## Which pressure gives the wanted lattice parameter a for Si2GeSn3O12 (P2)

At which pressure does the lattice parameter a of Si2GeSn3O12 (P2) equal 5.767 Å, within 0.006 Å? Calculations with PBE in the unnamed code settle it. Settings are fixed in advance. They are 0, 2.5, 5 and 10 GPa, and runs are possible at these only.

At 2.5 GPa, the first calculation gives 5.848 Å. So far the result is too high. Since pressure usually shortens the lattice parameters, the search moves to 10 GPa. That run gives 5.769 Å. This is within the tolerance. The search ends.